**The biaxial strain in the (10-10) plane needed for a given volume per atom of CoPtO2 (R-3m)**

To find the biaxial strain in the (10-10) plane at which CoPtO2 (R-3m) has a volume per atom of 10.69 Å³ within 0.03 Å³, runs at several settings are calculated with PET-OMat-S in UPET. Calculations are available only at -1.5, 0, +1.5 and +3 %.

The calculation at 0 %, the first in the series, gives 10.50 Å³. The value found up to this point is too low. Stretching a crystal usually gives it more volume, so the search moves to +1.5 %, where the result is 10.70 Å³.

This meets the target of 10.69 Å³ within the tolerance, which ends the search. To hit exactly 10.69 Å³, interpolation between the runs suggests a setting of about +1.43 %.